Question for this entry: which of the 10 films with (110) faces that contain nitrogen reaches a band gap of 1.19 eV (within 0.10 eV)? Each candidate gets its own PBEsol calculation in the unnamed code.

The mean nearest-neighbour distance for every candidate is known from previous runs. Here they are:

| candidate | crystal structure | film | mean nearest-neighbour distance (Å) |
|---|---|---|---|
| TiN(110) | rock salt | 7.4 Å | 2.0115 |
| Zr6AsC2N3(110) | – | 8 Å, C at the surface | 2.2933 |
| TaNbN2(110) | Cmc2_1 | 4.1 Å | 2.0708 |
| ScGa2N3(110) | – | 10 Å, Sc at the surface | 1.9512 |
| Ga5P3N2(110) | – | 10 Å, N at the surface | 2.1286 |
| NaPN2(110) | I-42d | 7.0 Å | 1.7923 |
| HfN(110) | rock salt | 12.7 Å | 2.1918 |
| AlN(110) | zinc blende | 9.3 Å | 1.8465 |
| Sc4InN5(110) | C2/m | 12.1 Å | 2.1117 |
| Ga3AsN2(110) | Cmc2_1 | 10.3 Å | 2.0115 |

Among films with (110) faces that contain nitrogen, a larger mean nearest-neighbour distance has mostly gone with a smaller band gap in earlier results, so I let that guide the choice. I started with Zr6AsC2N3(110) and got 0.00 eV. Below target. Next candidate: Ga5P3N2(110), mean nearest-neighbour distance 2.1286 Å, which is smaller. It gives 0.00 eV. That falls short, so I went to a smaller mean nearest-neighbour distance with ScGa2N3(110) (1.9512 Å): 1.19 eV. Good enough: this crystal meets the target, and it took three runs.